**Selection among point defects in crystals that contain oxygen by change in volume per atom**

Here the aim was a change in volume per atom of 2.99 %, within 0.20 %, among 13 point defects in crystals that contain oxygen. Each candidate was calculated in turn at the SevenNet-l3i5 level in SevenNet.

As a starting point, the following table gives the distance to the site's neighbours of each candidate from earlier calculations.

| candidate | crystal structure | defect | mean distance to neighbours (Å) |
|---|---|---|---|
| LuAl2GaO6 | R3 | Cd-doped, cell of 40 atoms | 2.30 |
| CaCu2O3 | Pmmn | Al-doped, cell of 24 atoms | 1.82 |
| Mg3ZnO4 | P2_1/m | P-doped, cell of 32 atoms | 2.31 |
| LaP3O9 | C222_1 | N-doped, cell of 26 atoms | 1.60 |
| LaHO | P4/nmm | Cl-doped, cell of 24 atoms | 2.87 |
| In2Si2O7 | Fd-3m | As-doped, cell of 44 atoms | 2.31 |
| Al2CuO4 | spinel | Fe-doped, cell of 28 atoms | 1.93 |
| Sr4SnO6 | R-3c | Bi-doped, cell of 44 atoms | 2.26 |
| CuO | P4_2/mmc | 12.5% Cl, +1% biaxial strain in the (001) plane | 2.11 |
| LaB2ClO4 | P-1 | N-doped, cell of 32 atoms | 1.39 |
| SrCaIr3O8 | R3m | N-doped, cell of 26 atoms | 1.86 |
| HfGeO4 | I4_1/a | N-doped, cell of 24 atoms | 1.85 |
| Li2Cr3TeO8 | R-3m | In-doped, cell of 28 atoms | 2.19 |

In earlier results for point defects in crystals that contain oxygen, those with a larger distance to the site's neighbours were mostly found to have a larger change in volume per atom, and the candidates were selected accordingly. With Cl-doped LaHO as the first candidate, the change in volume per atom is 6.18 %. Next, Bi-doped Sr4SnO6 was chosen for its smaller distance to the site's neighbours of 2.26 Å, since the previous value was too high. It yields 1.72 %. With the value below the target, we turned to P-doped Mg3ZnO4, whose distance to the site's neighbours is larger at 2.31 Å, giving 5.07 %. Being too high, the value calls for a smaller distance to the site's neighbours. For Cd-doped LuAl2GaO6, with 2.30 Å, the result is 3.04 %. With this result within the tolerance, the crystal meets the target of 2.99 %, and no further candidates were examined.